This exercise looks for a maximum zone-centre phonon frequency without LO shift of 398.5 cm⁻¹, within 20.0 cm⁻¹, among 13 crystals that contain lanthanum. Candidates are run one after the other with PET-OMat-S in UPET. For each candidate the bulk modulus is already known from previous calculations, as shown below.

| candidate | bulk modulus (GPa) |
|---|---|
| LaGdPt4 (F-43m) | 145 |
| LaB6 (Pm-3m) | 172 |
| La2FeCoSi2 (P-4m2) | 71 |
| Ba2LaAl3O9 (P-3m1) | 156 |
| La2AlFeO6 (C2/m) | 110 |
| LaZnAuBi2 (P3m1) | 41 |
| La3Pb (Cu3Au type) | 40 |
| NaLaPt10 (P6/mmm) | 165 |
| CaLa5 (C2/m) | 22 |
| LaMgAlAu (F-43m) | 60 |
| LaCoPtSi2 (I-4m2) | 117 |
| LaZrTaO6 (P312) | 132 |
| LaTaP2Cl2 (R-3m) | 63 |

For crystals that contain lanthanum, earlier results link a higher bulk modulus to a higher maximum zone-centre phonon frequency without LO shift in most cases. The choice of candidates follows this rule.

1. We start with La3Pb and obtain a maximum zone-centre phonon frequency without LO shift of 96.5 cm⁻¹.
2. We need a higher value and therefore a higher bulk modulus. The next candidate, La2FeCoSi2 (71 GPa), yields 374.4 cm⁻¹.
3. The value is too low. La2AlFeO6, with a higher bulk modulus of 110 GPa, comes next and gives 642.0 cm⁻¹.

The search ends without a match. Based on the results so far and the search rule, the wanted crystal should have a bulk modulus between 71 GPa and 110 GPa, but none of the untried candidates falls in that range. The closest result came from La2FeCoSi2, with 374.4 cm⁻¹.